A Fermi velocity of 12.34 ×10⁵ m/s, within 0.01 ×10⁵ m/s, was sought for AgAuSb2 (Cmmm) by varying the pressure. All runs were performed with PBE in FLEUR. The crystal structures had previously been relaxed with LDA. Only the values 0, 1.5, 3 and 4.5 GPa can be sampled in the calculations.

The search was begun at 0 GPa, where 12.17 ×10⁵ m/s was obtained. Since the first run, at the outermost setting, gave too low a value, only one direction was left open. Accordingly, 3 GPa was examined next, and 12.31 ×10⁵ m/s was obtained. Since the last step approached the target without reaching it, the setting was moved further, to 4.5 GPa, yielding 12.34 ×10⁵ m/s. With this, the target was reached to within the tolerance after three runs in total.